The biaxial strain in the (0001) plane at which the density of YCuO2 (P6_3/mmc) comes to 4.981 g/cm³, within 0.007 g/cm³, is sought. Calculations were performed with r2SCAN in the unnamed code. No settings other than -1, -0.5, 0, +0.5 and +1 % were considered in the calculations.

At 0 %, the first run yields 5.002 g/cm³.

The next run used +0.5 %, which gave 4.968 g/cm³. This setting was chosen on the side indicated by physics, since stretching a crystal usually lowers its density and the preceding value was too high. Although 4.981 g/cm³ is bracketed by the results for 0 % and +0.5 %, which are neighbouring settings, neither result is close enough to it. No finer setting is available. The best result is 4.968 g/cm³, for +0.5 %, and linear interpolation puts the target at about +0.31 %.